For Hf2Ti3Mo3N8 (Pm), the question is which pressure brings the lattice parameter c to 8.83 Å within 0.01 Å. Calculations with PBE in VASP 6.6.1 were used to find out. It should be said that runs could only be carried out at 0, 5, 10 and 15 GPa, and no intermediate settings were considered.

At 5 GPa, the first calculation gives 8.97 Å. It is known that pressure usually shortens the lattice parameters. As the result up to this point was too high, this pointed towards 15 GPa, which gave 8.83 Å. This lies close enough to the target of 8.83 Å, and the search was therefore stopped after two runs.